We vary the pressure for CsCl (CsCl type). The goal is an electronic permittivity of 3.16, within 0.01. The calculations use PBEsol in VASP 6.6.1. The runs are limited to 0, 0.5, 1, 1.5 and 2 GPa.

At 1.5 GPa, the first run gives 3.12. The result is below the target. We do not yet know the direction. A second run at 0.5 GPa gives 3.03.

A linear estimate from the last two runs points to about 1.94 GPa. We take the nearest setting, 2 GPa. The result is 3.16. The value lies within the tolerance. We stop after three runs.

The following table summarizes each run from the steps above. Rows appear in the order of the calculations.

```
pressure (GPa)  electronic relative permittivity
1.5                                         3.12
0.5                                         3.03
2                                           3.16
```